Using r2SCAN in VASP 6.6.1, we calculate the minimum direct gap of 16 crystals that contain nitrogen one by one until a value of 3.998 eV, within 0.100 eV, is found.

We begin from the volume per atom of the candidates, taken from earlier calculations and given in the table that follows.

```
candidate   structure  volume per atom (Å³)
TaAuN2           R-3m                  13.4
P3N5             Imm2                   9.3
Y2AlGa3N6          Cm                  13.1
KLi2BN2        I4/mmm                  11.6
Al4SbP2N        P-4m2                  19.1
Al2GaPN2           Cm                  13.4
ScGaIn2N4        P3m1                  14.3
Sn3N4           I-43d                  14.9
Al2GaIn3N6       P3m1                  13.1
YSc4InN6         P2/m                  12.2
AlIn4N5        I4/mmm                  11.9
GaBPN          Pmn2_1                  11.7
Al3InP3N         Pmm2                  18.4
YIn3N4           R-3m                  13.2
AlIn5N6          P3m1                  14.8
YScN2            C2/m                  13.1
```

Among crystals that contain nitrogen, a larger volume per atom mostly goes with a smaller minimum direct gap, as earlier results show. This tells us which candidates to try first.

We begin with Al2GaIn3N6, whose minimum direct gap comes out at 0.581 eV. This is too low, so the next candidate should have a smaller volume per atom. We take P3N5, with a volume per atom of 9.3 Å³, and obtain 3.952 eV. The result agrees with the target within the tolerance, so the search ends with this crystal.